At what share of N replaced by C is the lattice parameter a of TaNbN2 (Pmm2) 2.8578 Å, to within 0.0005 Å? We find out with PBEsol calculations in VASP 6.6.1. Runs are possible only at 0, 6.25, 12.5 and 25 %.

At 6.25 %, the first result is 2.8619 Å. This exceeds the target, but one result cannot say which way to move. A second run at 12.5 % gives 2.8575 Å. This meets the target of 2.8578 Å within the tolerance, and the search stops.